## Matching a target effective electron mass within crystals that contain magnesium

We search among 8 crystals that contain magnesium for a crystal with an effective electron mass of 0.52 mₑ, within 0.01 mₑ. We calculate the effective electron mass for one candidate at a time with PBE in VASP. The table below gives the band gap of every candidate from earlier calculations.

| candidate | structure | band gap (eV) |
|---|---|---|
| SrMgSO | R3m | 2.3 |
| Mg2PbSe2S | P-3m1 | 1.1 |
| SrMgCl4 | P4/mmm | 3.1 |
| MgZnCl4 | I4_1/amd | 1.6 |
| BaNa2MgN2O8 | P-3 | 4.4 |
| MgCd6Te6Se | Cm | 0.7 |
| MgMnF4 | Cmmm | 2.4 |
| MgAl2SnO6 | R32 | 1.5 |

For crystals that contain magnesium, a larger band gap mostly goes with a larger effective electron mass in earlier results. We use this trend to choose the next candidate.

1. Our first calculation, for MgAl2SnO6, gives 0.30 mₑ.
2. Since the result is too low, the next candidate has a larger band gap. MgMnF4 (2.4 eV) gives 0.52 mₑ.

With this result inside the tolerance, the search identifies this crystal and concludes after two runs.